Our aim was to identify, among 11 crystals of space group Imm2, a crystal with a longitudinal speed of sound of 4.95 km/s to within 0.20 km/s. Each candidate's longitudinal speed of sound was calculated in turn with PET-OMAD-S in UPET. The table below gives the mean atomic mass of each candidate, which was known before the search began.

| candidate | mean atomic mass (u) |
|---|---|
| Si8GeC | 30.9 |
| Mg6SiGeSn | 40.6 |
| Cd2HgS3 | 86.9 |
| Si3GeC2 | 30.2 |
| In5Sb2P3 | 91.1 |
| Al2Ga2InAs5 | 68.3 |
| GaIn2AsN2 | 67.0 |
| Cd2HgSeS2 | 94.8 |
| Cu4Au3 | 120.7 |
| ZrHfNbN3 | 67.4 |
| Zn3Hg2SeS4 | 80.5 |

Earlier results for crystals of space group Imm2 show that those with a higher mean atomic mass mostly have a lower longitudinal speed of sound, and this was used to guide the choice of candidates.

The search opened with Cd2HgSeS2, which gave 3.55 km/s. Since the value lay below the target, the next candidate was Al2Ga2InAs5, which has a lower mean atomic mass of 68.3 u, and its calculation returned 4.73 km/s. From a linear estimate based on the last two results we expected the target near a mean atomic mass of 63.4 u, so we took GaIn2AsN2, the closest remaining candidate at 67.0 u, and obtained 4.92 km/s. With this result the sought crystal had been found, and no further candidates were examined.